The target is a minimum direct gap of 2.741 eV for NaLaTi2O6 (Amm2), with a tolerance of 0.010 eV. We vary the shear strain between [010] and [001] and compute each setting with PBE in Quantum ESPRESSO 7.5. Runs are possible only at 0, +1.8, +3.6 and +5.4 %, and the search therefore stays within this set.

At 0 %, the first calculation yields 2.482 eV.

The value from the first run is too low. That run used an extreme setting, so the search moves to the one side left open and tries +3.6 %. The result is 2.656 eV.

Drawing a straight line through the last two results, we expect the target at about +5.4 %. The run at +5.4 %, the nearest setting, yields 2.746 eV.

With this result inside the tolerance around the target of 2.741 eV, the search concludes after three runs.

Below we list the runs described so far, one row per run, in order of execution.

```
strain (%)  minimum direct gap (eV)
0                             2.482
3.6                           2.656
5.4                           2.746
```